# Finding a crystal with a set density of states near the Fermi level among crystals of space group P-3m1 that contain germanium

We searched 8 crystals of space group P-3m1 that contain germanium for one with a density of states near the Fermi level of 0.11 states/eV per atom (within 0.01 states/eV per atom). Candidates were calculated one after another with PBE in Quantum ESPRESSO. For each candidate, the mean atomic mass was known beforehand:

```
candidate  mean atomic mass (u)
GeSn                      95.67
CaAl2Ge2                  47.86
LaAl2Ge2                  67.63
SrAl2Ge2                  57.37
ZnPtGe2                  101.43
CoNi2Ge6                  68.01
Ge2Sn                     87.99
YAl2Ge2                   57.63
```

For crystals of space group P-3m1 that contain germanium, earlier results indicated that the density of states near the Fermi level is mostly higher where the mean atomic mass is higher. The choice was guided by this.

1. A first calculation for YAl2Ge2 gave 0.31 states/eV per atom.
2. The value was above the target. We moved to a lower mean atomic mass and took CaAl2Ge2 (47.86 u), which gave 0.11 states/eV per atom.

This was the crystal we were looking for, so the search ended after two runs.